We search 11 point defects in crystals that contain nitrogen for a change in volume per atom of 3.0 %, allowing 0.1 % either way. One candidate at a time, the change in volume per atom is calculated with PBEsol in VASP. Here are the values of distance to the site's neighbours for the candidates, known from earlier calculations.

| candidate | crystal structure | defect | mean distance to neighbours (Å) |
|---|---|---|---|
| Si5GeN8 | Pm | 12.5% C | 1.815 |
| GaIn3As2N2 | P-4m2 | 25% Sn | 2.699 |
| MgSiN2 | Pna2_1 | Cu-doped, cell of 32 atoms | 2.067 |
| Ta2NbCN2 | Amm2 | 12.5% Zr | 2.228 |
| Sc6GaN7 | Immm | 16.7% Zr | 2.234 |
| YIn3N4 | Pm-3m | O-doped, cell of 32 atoms | 2.410 |
| VWCN | R3m | 14.3% O | 2.332 |
| BN | Cmc2_1 | C-doped, +1.6% biaxial strain in the (11-20) plane, cell of 32 atoms | 1.590 |
| LaTiNO2 | I2_12_12_1 | 25% Cl | 2.425 |
| Al2CuSiN4 | P-6m2 | Ni-doped, cell of 32 atoms | 1.777 |
| W2Mo3N5 | P-6m2 | 25% Hf | 2.284 |

Earlier results for point defects in crystals that contain nitrogen show that those with a larger distance to the site's neighbours mostly have a larger change in volume per atom as well. We use this to guide the choice among the candidates.

1. The first candidate is C-doped BN, and its change in volume per atom comes out at 0.2 %.
2. Too low. The next candidate should have a larger distance to the site's neighbours, so we pick Si5GeN8 with 12.5% C, with 1.815 Å, and get 2.6 %.
3. We are too low, which points to a crystal with a larger distance to the site's neighbours. With 2.067 Å, Cu-doped MgSiN2 fits, and it gives -0.7 %.
4. With Cu-doped MgSiN2 we ended up further from the target, contrary to the rule of thumb. Clearly distance to the site's neighbours does not decide everything, and we continue. We are too low, which points to a crystal with a larger distance to the site's neighbours. With 2.410 Å, O-doped YIn3N4 fits, and it gives 1.0 %.
5. The value lies below the target, so we turn to GaIn3As2N2 with 25% Sn, whose distance to the site's neighbours of 2.699 Å is larger. It comes out at 3.0 %.

This is the crystal we were looking for.